Our aim was to tune the shear strain between [110] and [001] until the mean nearest-neighbour distance of V2CrFe (Heusler) came within 0.0030 Å of 2.4519 Å. All runs were done in the unnamed code with HSE06. Only the settings 0, +1.5, +3 and +4.5 % were possible for the runs.

The first run, at 0 %, gives 2.4697 Å. The value from the first run, at the extreme setting, was too high. With only one direction left to go, we moved on to +1.5 %. This run gave 2.4514 Å. That is within the tolerance, so the search stops here. An interpolation between the runs puts the exact value of 2.4519 Å at about +1.46 %.